# Finding the right pressure for a chosen c-axis Drude plasma energy in Re (hcp)

The task is to find the pressure at which Re (hcp) has a c-axis Drude plasma energy of 8.83 eV, within 0.01 eV, using optB88-vdW calculations in VASP 6.6.1. The search is confined to 0, 2.5, 5 and 7.5 GPa, as these are the only settings at which runs can be made.

Starting at 0 GPa, the calculation gives 8.72 eV. A shortfall at the very edge of the range tells us where not to look. The search therefore continues on the one remaining side with 2.5 GPa, which returns 8.75 eV.

Going by a straight line through the last two runs, the target should be near 9.2 GPa. The nearest setting, 7.5 GPa, produces 8.86 eV. The last two points, joined by a straight line, suggest about 6.1 GPa. Taking the nearest setting, 5 GPa, the result is 8.83 eV. With that, the target of 8.83 eV is met within the tolerance after four runs.